Here 10 crystals that contain indium are screened for a bulk modulus of 34 GPa, with a tolerance of 5 GPa, by calculating one candidate after the other with r2SCAN+D3(BJ) in the unnamed code.

Earlier calculations already give the mean nearest-neighbour distance for every candidate, as listed here:

| candidate | structure | mean nearest-neighbour distance (Å) |
|---|---|---|
| YSc2InN4 | I4/mmm | 2.3019 |
| Al3Ga2InP6 | P31m | 2.3691 |
| ZnGaIn3CdO8 | R3m | 2.0554 |
| YSc2InN4 | P2/m | 2.2792 |
| In4AsP3 | Cm | 2.5540 |
| InP | zinc blende | 2.5463 |
| Sc3GaIn2N6 | R3 | 2.0402 |
| InSbTeSe2 | R3m | 2.8342 |
| AlInCu2O4 | P-3m1 | 1.8914 |
| InAgS2 | I-42d | 2.4888 |

Among crystals that contain indium, earlier results indicate that a larger mean nearest-neighbour distance usually goes with a lower bulk modulus. That trend is used to guide the search. Starting with Sc3GaIn2N6, the calculation gives 147 GPa. As the result lies above the target, the search continues with In4AsP3, where the mean nearest-neighbour distance is larger at 2.5540 Å, and obtains 68 GPa. A linear estimate from the last two results points to a mean nearest-neighbour distance of roughly 2.7751 Å. The nearest remaining crystal is InSbTeSe2 (2.8342 Å), and its result is 35 GPa. That matches the target of 34 GPa, and the search ends after three runs.